### Locating a required mean nearest-neighbour distance among crystals of space group P4/mmm

Among 11 crystals of space group P4/mmm, a crystal with a mean nearest-neighbour distance of 2.5486 Å, within 0.0200 Å, is sought. Candidates are calculated one after another with optB86b-vdW, using VASP 6.6.1. The following table lists the candidates with their previously known mean atomic mass.

```
candidate  mean atomic mass (u)
Ta5Mo3                      149
TiCrN2                       32
TiWN2                        65
Al2Co                        38
TiTaNb2N4                    59
MgZr2BrN3                    47
TiMoN2                       43
RbWP2F                       70
TiTaC2                       63
HfGa5Co                      84
Ta2Al5Rh                     75
```

For crystals of space group P4/mmm, the mean nearest-neighbour distance is mostly larger where the mean atomic mass is higher, according to earlier results. This relation informs the selection.

The first crystal taken up is Ta5Mo3, and its mean nearest-neighbour distance is found to be 2.7665 Å.

To bring the result down, a candidate with a lower mean atomic mass is needed. The next calculation is for HfGa5Co, with a mean atomic mass of 84 u, and gives 2.5480 Å.

The result matches the target of 2.5486 Å within the tolerance, so this crystal is the one sought, found after two runs.